# Density of states near the Fermi level of AuPt (R-3m) as a function of biaxial strain in the (0001) plane

Calculations with PBE in FLEUR are used to determine the biaxial strain in the (0001) plane at which AuPt (R-3m) has a density of states near the Fermi level of 0.64 states/eV per atom, within 0.01 states/eV per atom. The crystal structures were relaxed beforehand with PBEsol. Runs can be carried out at -1.6, -0.8, 0, +0.8 and +1.6 %, and at no other settings.

The search begins at 0 %, where the result is 0.58 states/eV per atom.

Because the value falls short of the target and one run gives no direction, the next calculation is made at +1.6 %, with the result 0.64 states/eV per atom. With this value inside the tolerance, no further runs are needed.